The goal is a Debye temperature of 238.0 K for SrSe (rock salt), within 3.0 K, by adjusting the share of Sr replaced by Pb. The runs below were done with PBEsol in VASP 6.6.1. Only the following settings can be run: 0, 25, 75 and 100 %.

A first run at 100 % comes out at 203.7 K. At an end of the range, the first value was too low. There is nothing further out to try, so the search steps inward to 25 %, where the value is 238.6 K. That counts as a match for the target, and the search is finished after two runs.